We search for the strain along [010] under uniaxial stress at which the volume per atom of ZrTiSi4 (F222) reaches 15.72 Å³ within 0.01 Å³, using PET-OMat-S calculations in UPET. The available settings are limited to -0.8, 0, +0.8 and +1.6 %.

Our starting point is +0.8 %, with a result of 15.62 Å³. The current value is too low. Since stretching a crystal usually gives it more volume, the next run uses +1.6 % and gives 15.72 Å³. The result meets the target of 15.72 Å³ within the tolerance, so the search stops after two runs.